# Finding the pressure that sets the band gap of Al4Te2SeS (P3m1)

This search looks for the pressure at which the band gap of Al4Te2SeS (P3m1) comes to 1.317 eV, within 0.010 eV. Each run uses HSE06@PBE in GPAW. Relaxation of the structures was done earlier, with PBE+D3(BJ). Only the values 0, 0.5, 1 and 2 GPa can be sampled in the calculations.

The starting point is 0 GPa. It gives 1.548 eV. Run one used the outermost setting, and the value came out too high. The remaining settings are all on one side. The search moved to 0.5 GPa. This run gave 1.474 eV. The last two runs, joined by a straight line, point to about 1.56 GPa. At 2 GPa, the nearest available setting, the result is 1.312 eV. This value is close enough to the target. The search is complete after three runs.